This search goes through 10 films that contain silver looking for an electron affinity of 3.028 eV (tolerance 0.070 eV). Each candidate is calculated on its own, using PBE in VASP. Below is the band gap per candidate, as found in earlier calculations.

```
candidate        crystal structure                    film  band gap (eV)
TaAgS3(110)                   Cmcm                   6.6 Å            0.4
AgGaS2(110)                  I-42d                  10.2 Å            1.6
InAgSe2(110)                 I-42d                   4.4 Å            1.8
AgInTe2(110)                 I-42d                   7.0 Å            1.1
AgSnTeSe(11-20)                R3m                   8.4 Å            0.3
Tl2Ag2AsCl(100)             Pmn2_1                   9.2 Å            0.5
Li3AgBrCl3(100)               I4mm                   5.2 Å            3.2
Ag2S(100)                     Cmcm                   6.9 Å            1.4
Ga2Ag2SeS3(110)                  –  8 Å, Se at the surface            1.7
NaAgBrCl(11-20)                R3m                   6.2 Å            2.5
```

Earlier work on films that contain silver suggests a rule of thumb: where the band gap is larger, the electron affinity is mostly smaller. We follow it here.

First candidate: Ag2S(100), with an electron affinity of 3.867 eV. The last result is above the target, so the search moves to a larger band gap. NaAgBrCl(11-20), with 2.5 eV, gives 3.006 eV. This one fits 3.028 eV within the tolerance, so the search ends here after two runs.